The search covers 10 crystals that contain zinc, with a target formation energy of -1.731 eV/atom and a tolerance of 0.070 eV/atom. Calculations are made with SevenNet-l3i5+D3(BJ) in SevenNet 0.13.0, one candidate at a time. For each candidate, the mean nearest-neighbour distance from previous calculations is shown in the table below.

```
candidate,structure,mean nearest-neighbour distance (Å)
Zn2AlAgS2O2,Fmm2,2.045
Mg3ZnSi2Ge2O12,P1,1.757
MgZnSe2,P3m1,2.484
Cs2ZnCdO3,Pc,2.289
ScZn3GaO6,R3m,1.981
Zn3In2Te6,P3m1,2.695
ZnCdC2O6,R-3,1.483
ZnHgSe2,R3m,2.535
HfZn2SnO6,Cm,1.974
Mg3Zn3Hg4Te6S4,Pm,2.593
```

For crystals that contain zinc, earlier calculations indicate that the formation energy is mostly higher where the mean nearest-neighbour distance is larger. Candidates are selected with this in mind.

A formation energy of -0.390 eV/atom is obtained for ZnHgSe2, the first candidate.

Since the value is too high, Mg3ZnSi2Ge2O12 is calculated next for its smaller mean nearest-neighbour distance of 1.757 Å. The result is -2.389 eV/atom.

A linear estimate from the last two results places the target near a mean nearest-neighbour distance of 2.013 Å. The closest remaining candidate, ScZn3GaO6 at 1.981 Å, yields -1.940 eV/atom.

A straight line through the last two results puts the target at a mean nearest-neighbour distance of about 2.085 Å. Zn2AlAgS2O2 comes nearest among those left (2.045 Å) and gives -1.168 eV/atom.

The search was ended without a match. From the results obtained and the rule applied in the search, the wanted crystal is expected to have a mean nearest-neighbour distance between 1.981 Å and 2.045 Å, but none of the untried candidates falls in this range. The closest value was found for ScZn3GaO6, at -1.940 eV/atom.